Using PBEsol in SIESTA, we looked for the pressure at which the band gap of ZrHf2O6 (Immm) equals 3.485 eV to within 0.004 eV. These calculations start from structures that had already been relaxed with r2SCAN. The calculations can only be carried out at 0, 3, 6 and 9 GPa, so the answer has to come from among these settings.

Starting from 9 GPa, the result is 3.508 eV. The first run used the setting at the very end of the range, and its result came out too high. That leaves only the settings on one side of it, so the next run used 6 GPa, which gave 3.483 eV. This lies within the tolerance of the target, so the search ends here, after two runs.